# Identifying a crystal with a specified minimum direct gap among crystals of three elements

The aim was to find which of 12 crystals of three elements has a minimum direct gap of 0.888 eV, within 0.100 eV. Candidates were calculated one after another using PBE+D3(BJ) in SIESTA 5.4.2. The crystal structures had been relaxed beforehand with a different method, PBE. The candidates and their known mean atomic mass are listed below.

\begin{tabular}{lrr}
\hline
candidate & structure & mean atomic mass (u) \\
\hline
Sr4Bi2O & I4/mmm & 112.06 \\
SiGe5N8 & R-3m & 35.95 \\
MgZnO2 & R-3m & 30.42 \\
GaAlSb2 & Pmc2\_1 & 85.06 \\
MgZnO2 & Pmn2\_1 & 30.42 \\
MgZn6Se7 & R3m & 69.24 \\
SiGeO4 & P2\_1 & 27.45 \\
GaInN2 & R-3m & 53.14 \\
Sb4Te5Se & Cm & 120.40 \\
Mg5Se2S3 & R3m & 37.56 \\
Si7GeC8 & P3m1 & 22.83 \\
Si5GeN8 & R-3m & 23.22 \\
\hline
\end{tabular}

In earlier results for crystals of three elements, crystals whose mean atomic mass is higher mostly have a smaller minimum direct gap. We rely on this trend when selecting candidates.

The first calculation, for MgZn6Se7, gave 1.422 eV. Since the value was above the target, we chose a crystal with a higher mean atomic mass. The choice was Sr4Bi2O, at 112.06 u, which gave 0.937 eV. It is therefore the crystal that was looked for. The search required two runs.